### A screen of crystals that contain palladium for a target entropy at 298 K

The target is an entropy at 298 K of 33.5 J/(K·mol of atoms), within 0.7 J/(K·mol of atoms). The candidates are 12 crystals that contain palladium. One candidate at a time is calculated with PBEsol in VASP. The mean atomic mass of each candidate is already known. The table lists it.

```
candidate           mean atomic mass (u)
PdSi (Pnma)                         67.3
LiMgCdPd (F-43m)                    62.5
CaPd2As2 (I4/mmm)                   80.6
Ag3Pd (Cu3Au type)                 107.5
TiPdSi (Pnma)                       60.8
In3Pd2 (P-3m1)                     111.5
LiGa2Pd (Heusler)                   63.2
CaPd2P2 (Fmmm)                      63.0
Pd3Ir (Cu3Au type)                 127.9
YPd2Sn (Heusler)                   105.1
LuPd2Pb (Heusler)                  148.8
PdIr3 (Cu3Au type)                 170.8
```

For crystals that contain palladium, the mean atomic mass and the entropy at 298 K tend to rise together. A higher mean atomic mass usually means a higher entropy at 298 K. The search uses this pattern. For TiPdSi, the first candidate, the entropy at 298 K is 25.1 J/(K·mol of atoms). This is below the target. The next candidate should have a higher mean atomic mass. The choice is YPd2Sn (105.1 u), which gives 46.0 J/(K·mol of atoms). The last two results, joined by a straight line, suggest a mean atomic mass of about 78.6 u. Among those left, CaPd2As2 (80.6 u) is closest, and it gives 40.6 J/(K·mol of atoms). This is above the target. The next candidate should have a lower mean atomic mass. The choice is LiMgCdPd (62.5 u), which gives 33.3 J/(K·mol of atoms). The crystal matches the target within the tolerance. No further candidates are needed.